### Crystals that contain gallium: a search by longitudinal speed of sound

The task is to find, among 9 crystals that contain gallium, a crystal whose longitudinal speed of sound is 4.02 km/s within 0.10 km/s. I run PBEsol in VASP for one candidate after another.

The table below lists the mean nearest-neighbour distance of each candidate, taken from earlier calculations.

```json
[
  {"candidate": "Li2AlGaSe4", "structure": "I-4", "mean nearest-neighbour distance (Å)": 2.432},
  {"candidate": "LiGaInPt", "structure": "F-43m", "mean nearest-neighbour distance (Å)": 2.739},
  {"candidate": "Y2ScGaN4", "structure": "P2/m", "mean nearest-neighbour distance (Å)": 2.248},
  {"candidate": "GaAl3As4", "structure": "R3m", "mean nearest-neighbour distance (Å)": 2.457},
  {"candidate": "GaCu2BS4", "structure": "I-42m", "mean nearest-neighbour distance (Å)": 2.067},
  {"candidate": "Mg4GaCuO6", "structure": "P2/m", "mean nearest-neighbour distance (Å)": 2.002},
  {"candidate": "Ga2BSbAs2", "structure": "I-4m2", "mean nearest-neighbour distance (Å)": 2.347},
  {"candidate": "AlGa2BN4", "structure": "P-42m", "mean nearest-neighbour distance (Å)": 1.741},
  {"candidate": "YGaIn2O6", "structure": "P-6m2", "mean nearest-neighbour distance (Å)": 2.079}
]
```

Among crystals that contain gallium, earlier results show that a larger mean nearest-neighbour distance mostly comes with a lower longitudinal speed of sound. So I use the mean nearest-neighbour distance to decide which candidate to try.

Starting with YGaIn2O6, I find 5.99 km/s.

The result is above the target. I therefore choose Li2AlGaSe4, with a larger mean nearest-neighbour distance of 2.432 Å, and get 4.00 km/s.

So this crystal is the one I wanted, and I stop here.